Share of Ba replaced by Ca as a handle on the formation energy of Ba3BiN (Pm-3m)

In this exercise, the share of Ba replaced by Ca is varied until the formation energy of Ba3BiN (Pm-3m) lies within 0.0400 eV/atom of −1.0264 eV/atom. The formation energy is calculated with PET-OMAD-S in UPET. For this exercise, the available settings are limited to 0, 33.3, 66.7 and 100 %.

A first calculation at 33.3 % yields −0.8583 eV/atom. With the result above the target and only one run done, the direction is unclear. A run at 100 % gives −1.1259 eV/atom. The last two runs, joined by a straight line, point to about 75 %. At 66.7 %, the nearest setting available, the result is −0.9351 eV/atom. Between the neighbouring settings 66.7 % and 100 %, the results bracket −1.0264 eV/atom, yet both miss the tolerance. Of the two, 66.7 % comes closest with −0.9351 eV/atom. Interpolating linearly, the target would be reached near 83 %.